**Selecting films with (001) faces that contain oxygen by their ionisation energy: a worked example**

Goal: among 10 films with (001) faces that contain oxygen, find one whose ionisation energy is 8.455 eV within 0.100 eV. Method: PBE+D3(BJ) calculations in VASP 6.6.1, one candidate after another. All structures had first been relaxed with PBE. The properties were then calculated with another method.

From earlier calculations, the band gap of every candidate is already known:

```
candidate,crystal structure,film,band gap (eV)
AlInO3(001),C2/m,5.9 Å,1.03
LiInO2(001),I4_1/amd,9.5 Å,1.05
SiGeO4(001),P2_1,21.4 Å,2.54
BaMgAg2O4(001),–,"9 Å, Mg at the surface",0.55
SiO2(001),rutile,4.0 Å,1.93
GeSnO4(001),P2/c,5.1 Å,2.65
ZnO(001),rock salt,10.8 Å,0.66
BaAgO2(001),–,"9 Å, Ba at the surface",0.87
LiAlO2(001),P4_12_12,9.4 Å,3.81
MgSiO3(001),C2/m,11.1 Å,2.55
```

Earlier results for films with (001) faces that contain oxygen show that those with a larger band gap mostly have a higher ionisation energy. This rule guides the choice of the next candidate. Starting with SiO2(001), we obtain 7.013 eV. To raise the result, we choose a larger band gap. The candidate GeSnO4(001) (2.65 eV) gives 8.507 eV. The value is within the tolerance. This crystal is therefore the one sought, and the search ends after two runs.